To establish the share of Ga replaced by Al that gives Ga3InSb2AsP (Cm) a formation energy of -0.1787 eV/atom (tolerance 0.0050 eV/atom), a series of PBEsol calculations was performed with VASP. Runs are available at 0, 33.3, 66.7 and 100 % and at no other settings.

The search started at 66.7 %, where the value obtained was -0.1956 eV/atom. With the value too low and only one run available, the direction was uncertain, so a second calculation was carried out at 0 %. It gave -0.1676 eV/atom.

A straight line through the last two points reaches the target at about 26 %. The nearest available setting is 33.3 %, which gave -0.1908 eV/atom. Although the target of -0.1787 eV/atom is bracketed by the results for 0 % and 33.3 %, two neighbouring settings, neither lies within the tolerance, so the search stops without a match. The closest result is -0.1676 eV/atom, obtained with 0 %. Interpolating linearly, the target would be reached at roughly 16 %.